We want a crystal with an effective hole mass of 1.0 mₑ, to within 0.1 mₑ, from a list of 11 crystals of space group P-3m1. The calculations, with PBE in VASP 6.6.1, go one candidate at a time.

Earlier calculations already provide the minimum direct gap of each candidate, as listed below.

| candidate | minimum direct gap (eV) |
|---|---|
| Ca2PbBr6 | 3.401 |
| AlGa2InO6 | 2.015 |
| Y3Al2GaO9 | 3.126 |
| LaScAl2O6 | 3.885 |
| BaSrMg4Bi4 | 0.401 |
| BaSrMg4Sb4 | 1.375 |
| Sc2GaH9 | 2.322 |
| BaSrMg4P4 | 1.646 |
| CaMg2N2 | 2.012 |
| BaSrMg4As4 | 1.371 |
| ScAlInN3 | 1.441 |

Among crystals of space group P-3m1, a larger minimum direct gap has mostly gone together with a larger effective hole mass in earlier results, and the search makes use of this.

1. For Sc2GaH9, tried first, the effective hole mass is 0.7 mₑ.
2. Too low, so we move to a larger minimum direct gap. The choice is Y3Al2GaO9, whose minimum direct gap is 3.126 eV, and its result is 0.8 mₑ.
3. Since the value falls short, the search moves to Ca2PbBr6, whose minimum direct gap of 3.401 eV is larger. It gives 0.9 mₑ.

This result is within the tolerance, and so this crystal is the answer to the search.